Progress on finding the biaxial strain in the (001) plane that gives LiI (rock salt) the wanted volume per atom

At what biaxial strain in the (001) plane does the volume per atom of LiI (rock salt) come to 24.13 Å³, within 0.05 Å³? To answer this, we ran calculations with LDA in GPAW at a sequence of settings. Only the settings -1.5, -0.75, 0, +0.75 and +1.5 % were available for runs, and no values between them have been computed.

We began at 0 % and obtained 24.67 Å³. Since stretching a crystal usually gives it more volume, and the value found so far was too high, the search shifted to -1.5 %, where the result was 24.15 Å³. Since this is within the tolerance, the search was complete.